Among 11 lithium vacancies, the search looks for one with a defect formation energy of 0.8 eV, within 0.1 eV. Each candidate is calculated separately with PET-OMat-S in UPET. Earlier calculations give the outward shift of the neighbours of each candidate, listed below.

```
candidate   crystal structure                                                               defect  mean outward shift of neighbours (Å)
Li                        bcc                                         Li vacancy, cell of 53 atoms                                -0.208
Li3Sb                   Fm-3m                          Li vacancy (next to 8 Li), cell of 31 atoms                                -0.146
Li8PbO6                   R-3                           Li vacancy (3-fold site), cell of 29 atoms                                 0.174
K4Li2AsP                 Amm2  Li vacancy, −3% biaxial strain in the (001) plane, cell of 31 atoms                                 0.189
LiHg3                P6_3/mmc                                         Li vacancy, cell of 23 atoms                                -0.029
Li3Zn2SbO6               C2/m                           Li vacancy (site 1 of 2), cell of 35 atoms                                 0.070
LiBr                 wurtzite                                         Li vacancy, cell of 35 atoms                                -0.026
LiIO3                    P6_3                                         Li vacancy, cell of 29 atoms                                 0.147
Li2Ga                    Cmcm                          Li vacancy (14-fold site), cell of 35 atoms                                -0.131
Li2Si                    R-3m                          Li vacancy (11-fold site), cell of 23 atoms                                -0.065
LiMnAs                 P4/nmm                                         Li vacancy, cell of 23 atoms                                 0.011
```

Among lithium vacancies, a larger outward shift of the neighbours mostly goes with a higher defect formation energy, according to earlier results. This guides the choice of candidates.

1. The first run, for the Li vacancy in Li3Zn2SbO6, yields a defect formation energy of 3.7 eV.
2. Since the value is above the target, a crystal with a smaller outward shift of the neighbours is chosen next. This is the Li vacancy in Li3Sb, at -0.146 Å, and it gives -0.1 eV.
3. Drawing a straight line through the last two results places the target near an outward shift of the neighbours of -0.095 Å. Next is the Li vacancy in Li2Si (-0.065 Å), which gives 0.8 eV.

That is within the tolerance, which ends the search with this crystal.